**Finding the biaxial strain in the (0001) plane that gives MgZnSeS (P3m1) the wanted volume per atom**

At what biaxial strain in the (0001) plane does MgZnSeS (P3m1) reach a volume per atom of 23.945 Å³, within 0.060 Å³? To find out, I run calculations with PBE in VASP 6.6.1. For reference, the settings that can be run are -2, -1, 0, +1 and +2 %. Values in between cannot be computed directly.

Starting at +1 %, the calculation gives 23.668 Å³. So far the result is too low. It is known that stretching a crystal usually gives it more volume. That points to +2 % as the next setting, and it gives 23.968 Å³.

The target is reached at +2 %, where the value is 23.968 Å³. In total, two runs were made. An interpolation between runs gives about +1.92 % for exactly 23.945 Å³.